To find the strain along [0001] under uniaxial stress at which the density of AlGa2InSb4 (R3m) comes to 5.282 g/cm³ (within 0.009 g/cm³), I ran r2SCAN calculations in the unnamed plane-wave code. Settings other than -3, -1.5, 0, +1.5 and +3 % could not be run, so only those values are covered.

First try: -1.5 %, which gives 5.266 g/cm³. Given that stretching a crystal usually lowers its density and that the result is too low, -3 % is next. That run returned 5.310 g/cm³. The search ends without a match. Results for -3 % and -1.5 % bracket 5.282 g/cm³, yet both miss the tolerance. Of the two, -1.5 % is closer (5.266 g/cm³). A linear estimate puts the target at about -2.0 %.